# Choosing the thickness of a film with (0001) faces at which TiZnO3 (R-3) attains a required electron affinity

For TiZnO3 (R-3), which thickness of a film with (0001) faces gives an electron affinity of 3.307 eV, within 0.003 eV? We answer this with calculations in the unnamed plane-wave code, using PBEsol. The choice of settings is limited to 4.6, 9.2, 13.8 and 18.4 Å, and no further values can be calculated.

A first calculation at 9.2 Å yields 3.301 eV. Too low, then. Since one run alone does not indicate the direction, we make a second at 18.4 Å and obtain 3.322 eV.

As the target lies between the results for 9.2 Å and 18.4 Å, a run at 13.8 Å, between them, comes next. It gives 3.309 eV. The result falls within the tolerance, so no further runs are needed. In all, three runs were made.